### Searching among crystals that contain scandium for a chosen band gap

Here the search runs over 12 crystals that contain scandium: the aim is a band gap of 1.38 eV, within 0.10 eV, and each candidate is calculated on its own with PBEsol in Quantum ESPRESSO.

The table that follows sets out the mean nearest-neighbour distance for each candidate, taken from earlier calculations.

| candidate | structure | mean nearest-neighbour distance (Å) |
|---|---|---|
| SrCaScTcO6 | F-43m | 2.105 |
| ScCo2Si2 | I4/mmm | 2.350 |
| Ca2ScNbO6 | P4/mmm | 2.096 |
| ScBC | P6_3/mmc | 1.935 |
| LaScSe3 | P3m1 | 2.778 |
| Sc2TiRu3 | P-3m1 | 2.669 |
| LiScTe2 | R3m | 2.705 |
| ScZn2Al3O8 | R-3m | 1.939 |
| Sc2CO | P-6m2 | 2.173 |
| La2ScAlO6 | I4/m | 2.032 |
| YSc3B4O12 | R32 | 1.531 |
| MgScGa3CdO8 | R3m | 2.014 |

Previous results for crystals that contain scandium suggest a useful rule: where the mean nearest-neighbour distance is larger, the band gap is mostly smaller. The search makes use of this. The first candidate is ScCo2Si2, with a band gap of 0.00 eV. The last result is too low. Going to a smaller mean nearest-neighbour distance means MgScGa3CdO8, with 2.014 Å, and its result is 2.42 eV. A linear estimate from the two latest results places the target at about 2.158 Å in mean nearest-neighbour distance. Sc2CO, at 2.173 Å, is the closest remaining candidate, giving 0.00 eV. From the last two results, the linear estimate is a mean nearest-neighbour distance of about 2.082 Å. Ca2ScNbO6 comes nearest among those not yet tried, with 2.096 Å, and gives 1.42 eV. This is the crystal being sought, so the search ends here.